For SrCu2O3 (Cmmm), which biaxial strain in the (010) plane gives a density of 5.82 g/cm³? A result within 0.01 g/cm³ counts. We find out with PBEsol in SIESTA 5.4.2. Only a fixed set of settings can be run: -3.6, -2.4, -1.2 and 0 %.

The first run, at 0 %, gives 5.54 g/cm³. With the value too low, we look to what we know: stretching a crystal usually lowers its density. This points to −2.4 %, which gives 5.72 g/cm³. A straight line through the last two runs reaches the target at about −3.7 %. The nearest available setting is −3.6 %. It gives 5.82 g/cm³. This is close enough to the target of 5.82 g/cm³, and we stop after three runs.